Among 11 crystals that contain niobium, the one with a maximum zone-centre phonon frequency without LO shift of 909.8 cm⁻¹, within 20.0 cm⁻¹, is sought. The maximum zone-centre phonon frequency without LO shift is calculated with PET-OMat-S in UPET 0.3.1 for one candidate at a time. Below, each candidate is listed with its volume per atom from earlier calculations.

```
candidate              volume per atom (Å³)
Ti4Nb2CN (P-3m1)                     14.290
TiNbSi2 (Pmmm)                       15.384
Li2NbVO6 (Fm-3m)                     11.540
Nb2Cr2CN (P4mm)                      11.578
NbCo4W (P-6m2)                       12.361
TiNbS4 (Cmmm)                        20.268
NbCu3Se4 (I-42m)                     22.269
TiNbCN (I4_1md)                      10.634
NbGaPt (half-Heusler)                18.712
TaNb2Co3 (Cm)                        14.417
NbMnBi2 (P-3m1)                      23.918
```

Among crystals that contain niobium, earlier results show that the maximum zone-centre phonon frequency without LO shift is mostly lower where the volume per atom is larger. The candidates are chosen with this in mind.

The search starts with NbMnBi2, which gives 170.8 cm⁻¹.

A smaller volume per atom is sought in the next candidate because the last result lies below the target. This leads to Li2NbVO6, with 11.540 Å³, which gives 915.3 cm⁻¹.

The search ends here, since this crystal reaches the target of 909.8 cm⁻¹ within the tolerance after two runs.